Which strain along [010] under uniaxial stress gives ThO2 (Pnma) a volume per atom of 13.28 Å³, within 0.01 Å³? Calculations with PBEsol, carried out in the unnamed plane-wave code, settle this. Calculations are available only at -2, -1, 0, +1 and +2 %.

The search begins at 0 %, which yields 13.40 Å³.

Because stretching a crystal usually gives it more volume, the search can respond to a value that is too high in a definite way. It continues with -2 %. That run gives 13.27 Å³.

This lies within the tolerance of the target, and the search ends.

The exact target of 13.28 Å³ would correspond to about -1.85 %, by interpolation between the runs.